We vary the share of Pd replaced by Ir for Pd (fcc). The goal is a mean nearest-neighbour distance of 2.737 Å, within 0.002 Å. The calculations use PET-OMat-S in UPET. Only a fixed set of settings is available. These are 0, 25, 50, 75 and 100 %.

We start at 50 %. The result is 2.751 Å. We are above the target. With one run, the trend is unknown. The next run is at 0 % and gives 2.788 Å. The last two runs give a linear estimate of about 69 %. The nearest available setting is 75 %. There we get 2.748 Å. A straight line through the last two runs reaches the target at about 96 %. The nearest available setting is 100 %. It gives 2.738 Å. This result matches 2.737 Å within the tolerance. So the search is complete.